### Crystals with the fluorite structure that contain silicon: selection by formation energy

The aim is to find which of 11 crystals with the fluorite structure that contain silicon has a formation energy of 0.53 eV/atom, within 0.04 eV/atom. The formation energy is calculated with r2SCAN in VASP 6.6.1, one candidate at a time. From earlier calculations, the mean nearest-neighbour distance is known for every candidate. The values are shown below.

| candidate | mean nearest-neighbour distance (Å) |
|---|---|
| CoSi2 | 2.301 |
| TiSi2 | 2.566 |
| IrSi2 | 2.459 |
| WSi2 | 2.536 |
| PtSi2 | 2.496 |
| RuSi2 | 2.440 |
| PdSi2 | 2.499 |
| ThSi2 | 2.951 |
| HfSi2 | 2.700 |
| CaSi2 | 2.868 |
| SiO2 | 1.962 |

For crystals with the fluorite structure that contain silicon, earlier results show a general trend: where the mean nearest-neighbour distance is larger, the formation energy is mostly higher. This trend guides the choice.

The first candidate is TiSi2, whose formation energy comes out as 0.18 eV/atom.

Since the result is below the target, a crystal with a larger mean nearest-neighbour distance is chosen next. This is HfSi2, whose mean nearest-neighbour distance is 2.700 Å, and its result is 0.29 eV/atom.

The value falls short of the target. The next choice is CaSi2, which has a larger mean nearest-neighbour distance of 2.868 Å, and the calculation gives 0.55 eV/atom.

This is close enough to the target of 0.53 eV/atom, and the search among the crystals ends here.